Calculations with PET-OMAD-S in UPET 0.3.1 are used to find which of 13 crystals of space group C2/m has a bulk modulus of 216.9 GPa to within 9.0 GPa, treating one candidate at a time.

The table below lists the formation energy of each candidate, as obtained in earlier calculations.

```
candidate,formation energy (eV/atom)
Cu6Ag,0.05
TaAl6W,-0.22
Sc5GaN6,-1.76
HfTi2V3N6,-1.55
K4Ag2AsP,-0.35
GeSn2Te4,-0.15
GeSn2Se4,-0.32
Pb10SeS9,-0.55
TiVB2,-0.89
Ta4NbC5,-0.68
Mg5Cd,-0.05
GaAlSb2,0.04
MgZn3W4N8,-0.60
```

For crystals of space group C2/m, the bulk modulus is mostly lower where the formation energy is higher, according to earlier results. This relation informs the selection.

1. The first candidate is GaAlSb2, with a calculated bulk modulus of 57.1 GPa.
2. As the value is too low, a candidate with a lower formation energy is selected, namely TiVB2, with -0.89 eV/atom. Its result is 217.9 GPa.

This crystal is therefore the one sought, and the search ends here.